The search covers 9 crystals with the rock-salt structure for a density of states near the Fermi level of 0.408 states/eV per atom, within 0.020 states/eV per atom. Each candidate is run separately with PBE+rVV10L in VASP 6.6.1. Each candidate's volume per atom, taken from earlier calculations:

```
candidate  volume per atom (Å³)
ScN                       11.44
CdTe                      28.19
SnC                       13.66
ZrN                       12.06
SnSb                      29.13
HfN                       11.58
InAs                      23.41
InN                       12.91
SnAs                      24.06
```

The choice is guided by earlier results for crystals with the rock-salt structure: a larger volume per atom has mostly come with a higher density of states near the Fermi level. First up is InN, at 0.014 states/eV per atom. Since the result falls short of the target, the next candidate is chosen with a larger volume per atom. This is SnSb, with a volume per atom of 29.13 Å³, and its calculation yields 0.460 states/eV per atom. A straight line through the two latest results reaches the target at a volume per atom of about 27.24 Å³. Next is CdTe, the closest left at 28.19 Å³, giving 0.437 states/eV per atom. The result is too high. Next comes SnAs, whose volume per atom is smaller (24.06 Å³). It gives 0.330 states/eV per atom. Outcome: none. By the search rule and the results so far, the volume per atom should lie between 24.06 Å³ and 28.19 Å³. No remaining candidate has a volume per atom in that interval. The nearest value came from CdTe (0.437 states/eV per atom).